Using PET-OMAD-S in UPET, the Debye temperature is calculated for candidates from a set of 13 crystals of space group R-3m, one after another, until one reaches 715.56 K within 40.00 K.

The mean atomic mass of each candidate is already known and is listed in the table below.

\begin{tabular}{lr}
\hline
candidate & mean atomic mass (u) \\
\hline
MgHfSb2 & 111.58 \\
Mg2HfB6 & 32.44 \\
NaPt2S3 & 84.89 \\
Ti3V2N5 & 31.55 \\
TiMoN2 & 42.96 \\
Sr2NCl & 56.17 \\
LiMoSe2 & 65.21 \\
ZnB12C2 & 14.61 \\
BaHgO2 & 92.48 \\
GaHgSe2 & 107.06 \\
Ti4MoN5 & 35.75 \\
TiAl2B6 & 18.52 \\
K4HgP2 & 59.85 \\
\hline
\end{tabular}

Among crystals of space group R-3m, a higher mean atomic mass has mostly gone with a lower Debye temperature in earlier results, and the search makes use of this. For the first candidate, TiMoN2, the calculated Debye temperature is 624.27 K. The result lies below the target, so the search turns to Mg2HfB6, whose mean atomic mass of 32.44 u is lower. Its calculated value is 812.70 K. A linear estimate from the last two results suggests a mean atomic mass of roughly 37.86 u. The closest remaining candidate is Ti4MoN5 (35.75 u), which yields 732.61 K. This crystal meets the target of 715.56 K within the tolerance, and the search ends after three runs.